This search looks for the share of S replaced by Te at which the longitudinal speed of sound of CaS (rock salt) comes to 5.606 km/s, within 0.100 km/s. Each run uses PBEsol in VASP. Only the values 0, 25, 50, 75 and 100 % can be sampled in the calculations.

We start at 75 %. The result is 4.447 km/s. Too low so far. To find the direction, a second run is made at 100 %, giving 4.087 km/s. That step went the wrong way. Turning back, the run at 50 % gives 4.925 km/s. A linear estimate from the last two runs puts the target near 9 %. The closest setting is 0 %. It gives 6.627 km/s. The last two runs, joined by a straight line, point to about 30 %. At 25 %, the nearest available setting, the result is 5.612 km/s. This value is close enough to the target. The search is complete after five runs.